### Progress on adjusting biaxial strain in the (001) plane to bring the in-plane stress of CrPbO4 (Cmmm) to a target value

We want to find the biaxial strain in the (001) plane at which the in-plane stress of CrPbO4 (Cmmm) comes to 1.296 GPa, to within 0.200 GPa, using SevenNet-l3i5 calculations in SevenNet 0.13.0. The setup allows runs at -1, -0.5, +0.5 and +1 % only, and nothing in between.

Our first calculation was done at +0.5 %. It gives 0.751 GPa. Our current value was too low. Physics helps here: more stretching needs more tensile stress. That fixes the side of the next setting, +1 %, and the run there gave 1.381 GPa. This lies close enough to the target value of 1.296 GPa, so no further runs are needed.